The question addressed here is what biaxial strain in the (0001) plane gives Ti2AlW2C3 (P3m1) a mean nearest-neighbour distance of 2.225 Å, within 0.001 Å. It is answered by a sequence of PBE calculations in VASP. Calculations are available only at the following settings: 0, +0.5, +1 and +1.5 %.

Starting at 0 %, the value obtained is 2.216 Å. So far the result is too low. It is known that stretching a crystal usually moves its atoms apart. The search therefore moves to +0.5 %, which yields 2.220 Å. The straight line defined by the last two runs meets the target at approximately +1.12 %. The next run is therefore made at +1 %, the nearest available setting, giving 2.225 Å. With this result inside the tolerance, the search is complete after three runs.

The table that follows gathers all of the runs described above, in their original order.

```
strain (%)  mean nearest-neighbour distance (Å)
0                                         2.216
0.5                                       2.220
1                                         2.225
```